## Searching single layers for a target ionisation energy

This part of the data set looks for a crystal among 12 single layers whose ionisation energy is 6.07 eV, to within 0.10 eV. Candidates are calculated one after the other with PBEsol in Quantum ESPRESSO. The following table lists the candidates together with their band gap, which earlier calculations had already provided.

\begin{tabular}{lr}
\hline
candidate & band gap (eV) \\
\hline
LiBrO4 & 3.34 \\
TiRuCl6 & 0.89 \\
GeSn2S3 & 1.35 \\
Bi2S3 & 1.02 \\
SnSO4 & 4.41 \\
PbSO4 & 3.91 \\
CdGeCl6 & 2.69 \\
Ta2MoS6 & 0.21 \\
GeSnSe2 & 0.97 \\
GaBiS3 & 1.72 \\
CaMg2I6 & 3.60 \\
TiCdBr5Cl & 1.47 \\
\hline
\end{tabular}

The choice of candidates followed a trend seen in earlier results for single layers, where a larger band gap mostly comes with a higher ionisation energy.

For CaMg2I6, the first crystal tried, the result is 6.43 eV.

That result is too high, so the next candidate is a crystal with a smaller band gap: LiBrO4, whose band gap is 3.34 eV. It gives 8.27 eV.

Contrary to the rule of thumb, LiBrO4 took the value further from the target. The band gap evidently does not decide the outcome by itself, and the search goes on. Being above the target, this calls for a smaller band gap. The next candidate is therefore GeSnSe2, whose band gap of 0.97 eV leads to 4.38 eV.

A linear estimate from the last two results suggests a band gap of about 2.00 eV. Among the crystals not yet calculated, GaBiS3 is the closest, at 1.72 eV, and its result is 6.05 eV.

With this the search ended, since this crystal meets the target of 6.07 eV, after four runs in total.